### Finding the share of Se replaced by S that gives CdSe (zinc blende) a chosen transverse speed of sound

For CdSe (zinc blende), the question is which share of Se replaced by S gives a transverse speed of sound of 1.725 km/s within 0.010 km/s. It is answered with r2SCAN calculations, run in VASP 6.6.1. The choice is limited to 0, 25, 50, 75 and 100 %, since these are the only settings at which runs can be made.

The result of the first run, at 0 %, is 1.661 km/s. A result below the target from the first run, made at an extreme setting, leaves only one side of the range to explore. The search therefore moves to 50 %, where the value is 1.770 km/s. Following a straight line through the last two runs, the target lies near 29 %. The next run uses 25 %, the nearest setting, and gives 1.728 km/s. The target, 1.725 km/s, is reached within the tolerance, so the search ends.